The mean nearest-neighbour distance of BN (P6_3/mmc) should reach 1.434 Å within 0.002 Å. The strain along [1-100] under uniaxial stress is varied to find the point. Method: GFN1-xTB, program: tblite. Calculations can be done for -3.6, -2.4, -1.2 and 0 % and for no other settings.

The search starts at 0 %, which gives 1.446 Å. Current value: too high. Since stretching a crystal usually moves its atoms apart, the search moves toward -1.2 %. The run at -1.2 % gives 1.435 Å. The value is within the tolerance. The target was 1.434 Å. Runs made: two runs.